We want the volume per atom of Ru11Mo (Pmm2) to be 14.73 Å³, within 0.01 Å³, and vary the strain along [100] under uniaxial stress to get there. The calculations use GFN1-xTB in tblite. The available settings are 0, +1, +2 and +3 %. Runs at other values are not possible.

A first calculation at 0 % gives 14.48 Å³.

The value so far is too low. Since stretching a crystal usually gives it more volume, the next setting should lie on the side that corrects this, so the next run uses +1 %. It gives 14.56 Å³.

A linear estimate through the two latest runs points to about +3.1 %. Taking the nearest setting, +3 %, we obtain 14.73 Å³.

The result falls within the tolerance. No further runs are needed.